The goal is to find the share of Zn replaced by Mg at which the maximum gap near the Fermi level of ZnO (wurtzite) comes to 0.835 eV, give or take 0.020 eV. The tool for this is PBE, run in VASP. Runs were possible at a fixed set of values, namely 0, 5.56, 12.5 and 25 %.

The first run, at 25 %, gives 1.139 eV. The first run sat at one end of the range of settings, and its result came out too high. That leaves settings on one side only. The next run, at 5.56 %, gives 0.847 eV. That counts as a match for 0.835 eV. The search stops after two runs.